A crystal of specified elastic constant C13 from crystals that contain mercury

SevenNet-0 calculations in SevenNet 0.13.0, one candidate at a time, seek an elastic constant C13 of 58.14 GPa (within 1.00 GPa) among 10 crystals that contain mercury. Earlier calculations provide the volume per atom of every candidate, listed below.

```
candidate            volume per atom (Å³)
Mg2HgSn2S5 (I4/mmm)                  21.8
Hg2TeSe (P4/mmm)                     26.9
Ba3Mg2HgB3O9F3 (R3)                  14.7
Au5HgSbO6 (P-31c)                    15.4
Au2HgSiTe4 (I-42m)                   32.0
MgHgO2 (R-3m)                        13.9
Mn2HgTe2Se (P3m1)                    31.1
Cd7HgTe2S6 (P3m1)                    28.7
HgCdSe2 (P3m1)                       30.5
Ca2Hg3Si (R-3m)                      24.3
```

In earlier results for crystals that contain mercury, the elastic constant C13 is mostly lower where the volume per atom is larger. Candidates are chosen accordingly.

1. First candidate: HgCdSe2, giving 32.24 GPa.
2. The result is too low, so Au5HgSbO6 follows, with a smaller volume per atom of 15.4 Å³. It yields 83.97 GPa.
3. A straight line through the last two points calls for a volume per atom of about 22.9 Å³. Mg2HgSn2S5, whose volume per atom is 21.8 Å³, comes nearest and gives 34.58 GPa.

Volume per atom of the wanted crystal, as inferred from the results and the search rule: between 15.4 Å³ and 21.8 Å³. No untried candidate lies in this range, so the search stops here. The closest value, 34.58 GPa, belongs to Mg2HgSn2S5.